The goal here is to find, among 15 crystals that contain calcium, one with a mean nearest-neighbour distance of 2.88 Å, within 0.08 Å. Candidates were calculated one after another with WC in SIESTA 5.4.2. Below are the candidates with their mean atomic mass, a property known in advance.

| candidate | mean atomic mass (u) |
|---|---|
| Sr6Ca3La5 (Pm) | 96 |
| Ca6SbAsN2 (Fm-3m) | 47 |
| BaCa (CsCl type) | 89 |
| CaHI (P6_3/mmc) | 56 |
| CaHCl (P6_3/mmc) | 26 |
| Ca2LaPC (P4mm) | 52 |
| CaSO4 (F-43m) | 23 |
| Ba2SrCaO8 (Immm) | 44 |
| SrCaO2 (P4/mmm) | 40 |
| BaCa2PbSe (P4/mmm) | 101 |
| CaClF (P4/nmm) | 32 |
| CaMn4O8 (R-3m) | 30 |
| Ca3Ag3Sb2As (P-62m) | 85 |
| CaGa2 (Imma) | 60 |
| CaCO3 (R-3c) | 20 |

Earlier results for crystals that contain calcium show that those with a higher mean atomic mass mostly have a larger mean nearest-neighbour distance. This guides the choice of the next candidate.

First in line is CaCO3. Its mean nearest-neighbour distance is 1.51 Å. Below the target, so the search turns to a higher mean atomic mass. For Ca3Ag3Sb2As, with a mean atomic mass of 85 u, the result is 2.88 Å. That settles it. This crystal is the one looked for, after two runs in total.